### Finding the biaxial strain in the (111) plane at which YN (rock salt) reaches a chosen band gap

Problem: at which biaxial strain in the (111) plane does the band gap of YN (rock salt) reach 0.79 eV, within 0.01 eV? We answer this with evGW0@r2SCAN calculations in VASP 6.6.1. All geometries come from an earlier relaxation with HSE06. Calculations are available only at the following settings: -1.5, -1, -0.5 and 0 %.

To start, we try 0 %, which gives 0.89 eV. Our first choice was an extreme setting, and it produced a value that is too high. Only one side of the range is left to search. Running -0.5 % gives 0.86 eV. Next, a straight line through the two latest points suggests about -1.67 %. The nearest available choice, -1.5 %, yields 0.79 eV. Here the result meets the target within the tolerance, and the search is complete after three runs.